# A search among crystals of two elements for a chosen elastic constant C12

The question was which of 9 crystals of two elements had an elastic constant C12 of 12.47 GPa, within 3.00 GPa. The elastic constant C12 was calculated for one candidate at a time with PBE+D4 in CP2K. The table below lists the mean nearest-neighbour distance of the candidates, as obtained in earlier calculations.

| candidate | mean nearest-neighbour distance (Å) |
|---|---|
| SiC (R-3m) | 1.755 |
| LaBi (rock salt) | 3.298 |
| Li2Te (antifluorite) | 2.783 |
| CdTe (zinc blende) | 2.837 |
| InP (wurtzite) | 2.556 |
| LaP (rock salt) | 3.005 |
| ZnAu (CsCl type) | 2.723 |
| LaN (rock salt) | 2.643 |
| Cu2Te (antifluorite) | 2.649 |

Among crystals of two elements, earlier results had shown that a larger mean nearest-neighbour distance was mostly accompanied by a lower elastic constant C12. I used this to choose the next candidate.

Starting with LaN, the elastic constant C12 was found to be 78.50 GPa. Since the result was too high, the next candidate was chosen with a larger mean nearest-neighbour distance. This was LaBi (3.298 Å), which gave 11.54 GPa. The search therefore ended with this crystal, which came within the tolerance of the target.